# Mean nearest-neighbour distance of Al2In4Sb3P3 (Cm) as a function of biaxial strain in the (001) plane

At which biaxial strain in the (001) plane does the mean nearest-neighbour distance of Al2In4Sb3P3 (Cm) reach 2.611 Å, within 0.002 Å? Calculations with PET-OMat-S in UPET answer this question. Calculations can only be run at -1.5, 0, +1.5 and +3 %.

With the first setting, 0 %, the value is 2.595 Å. So far the value is too low. Since stretching a crystal usually moves its atoms apart, the next setting lies on the side that corrects this, and +1.5 % gives 2.610 Å. This lies within the tolerance, and the search ends here.